### CaOsSeO2 (P4/mmm): setting the density by pressure

At what pressure does the density of CaOsSeO2 (P4/mmm) reach 7.373 g/cm³, within 0.040 g/cm³? Calculations with PBE in VASP answer this. For this search, the available settings are 0, 3, 6, 9 and 12 GPa. Values in between cannot be calculated.

First try: 0 GPa. This gives 6.722 g/cm³. We know that pressure raises the density. The current value is too low. This points to 6 GPa as the next setting. The result is 7.114 g/cm³. By a straight line through the last two points, the target lies at about 10.0 GPa. The run at 9 GPa, the nearest setting, gives 7.303 g/cm³. The change helped, but the target is not reached yet. Next is 12 GPa, further along. It gives 7.486 g/cm³. No setting meets the tolerance. The target of 7.373 g/cm³ lies between the results for 9 GPa and 12 GPa, which are neighbours. Neither is close enough. The closest is 9 GPa, with 7.303 g/cm³. A straight line between the two results reaches the target at about 10.1 GPa.